Which of 8 crystals that contain selenium has a minimum direct gap of 1.82 eV, within 0.05 eV? The minimum direct gap is calculated with LDA in FLEUR, one candidate at a time. Before these calculations, all structures were relaxed with a different method, r2SCAN+D3(BJ).

The table below lists the mean atomic mass of every candidate, known beforehand.

```
candidate  structure  mean atomic mass (u)
InSbSe3          R3m                  94.7
MoSeS            R3m                  69.0
HgSe          P3_221                 139.8
SiSe2           Ibam                  62.0
Al2SeS            Cm                  41.2
WTeSe         P6_3mc                 130.1
ZrSeS           P3m1                  67.4
HfSeS           C2/m                  96.5
```

Guide for the search: in earlier results for crystals that contain selenium, a higher mean atomic mass mostly came with a smaller minimum direct gap. The calculation for InSbSe3, the first candidate, gives 0.64 eV. The value falls short of the target. A crystal with a lower mean atomic mass is next, Al2SeS with 41.2 u, and it gives 2.09 eV. A straight line through the last two results puts the target at a mean atomic mass of about 51.2 u. Of the remaining candidates, SiSe2 comes nearest, at 62.0 u, and gives 1.79 eV. That meets the tolerance. The search ends here after three runs.